## Target Fermi velocity among crystals of the NiAs type

The question here is which of the 13 crystals of the NiAs type comes to a Fermi velocity of 11.271 ×10⁵ m/s, to within 0.200 ×10⁵ m/s. Calculations are done one candidate at a time, with rev-vdW-DF2 in CP2K 2026.2. Earlier calculations give the following values of mean nearest-neighbour distance for the candidates:

| candidate | mean nearest-neighbour distance (Å) |
|---|---|
| AlRu | 2.580 |
| HfN | 2.288 |
| AlRh | 2.576 |
| AuSn | 2.871 |
| PtPb | 2.843 |
| PtBi | 2.855 |
| IrPb | 2.815 |
| HfP | 2.636 |
| AlAg | 2.820 |
| PdPb | 2.848 |
| PtSn | 2.781 |
| ZnSe | 2.694 |
| GaSe | 2.788 |

Earlier work on crystals of the NiAs type suggests that their mean nearest-neighbour distances and Fermi velocities mostly rise together, a larger mean nearest-neighbour distance going with a higher Fermi velocity. That guided the selection here.

The search begins with HfP, whose Fermi velocity comes out at 4.444 ×10⁵ m/s. To bring the value up, a candidate with a larger mean nearest-neighbour distance is needed. AuSn, whose mean nearest-neighbour distance is 2.871 Å, gives 11.388 ×10⁵ m/s. The result lies within the tolerance, which makes this the crystal being looked for.